The goal is an effective electron mass of 0.43 mₑ, within 0.02 mₑ, found among 9 crystals of three elements. The effective electron mass of each candidate is calculated in turn with vdW-DF-cx in SIESTA.

Here is the minimum direct gap of each candidate, from earlier calculations.

| candidate | structure | minimum direct gap (eV) |
|---|---|---|
| Cu3AgO2 | R-3m | 0.701 |
| MgSnO2 | P4mm | 1.812 |
| MgSnN2 | I-42d | 0.999 |
| HfSi2O6 | C222 | 5.339 |
| MgZnSe2 | R-3m | 0.910 |
| TiSn3O8 | I-42m | 1.543 |
| Cd2TeSe | Cm | 0.576 |
| NaLi2As | Heusler | 1.503 |
| ZnSiN2 | P3m1 | 0.736 |

The choice is guided by earlier results for crystals of three elements. There, crystals with a larger minimum direct gap mostly had a larger effective electron mass.

Candidate one is MgZnSe2, which gives 0.22 mₑ. The result is too low. We move to MgSnO2, whose minimum direct gap is larger at 1.812 eV, and get 0.50 mₑ. The linear estimate is a minimum direct gap of about 1.587 eV. TiSn3O8, whose minimum direct gap is 1.543 eV, comes nearest and gives 0.32 mₑ. The window for the minimum direct gap is 1.543 eV to 1.812 eV, based on the results so far and the rule guiding the search. Checked against the untried candidates, it comes up empty. The nearest value we found was 0.50 mₑ, for MgSnO2. The search ends without a match.